For V2Te3 (R-3), the task is to tune the biaxial strain in the (0001) plane until the in-plane stress is -1.70 GPa to within 0.20 GPa. The calculations were done with PBE in Quantum ESPRESSO. We can only run at -2, -1, +1 and +2 %, which means the closest match among those is the best we can report.

At +1 %, the first calculation comes out at 0.79 GPa. As the value is too high and more stretching needs more tensile stress, the search shifts to -1 %. That run gave -0.83 GPa. A straight-line fit to the last two runs points to about -2.1 %. The nearest setting is -2 %, with a result of -1.64 GPa. That sits within the tolerance of the target, so no further runs are needed. Total: three runs.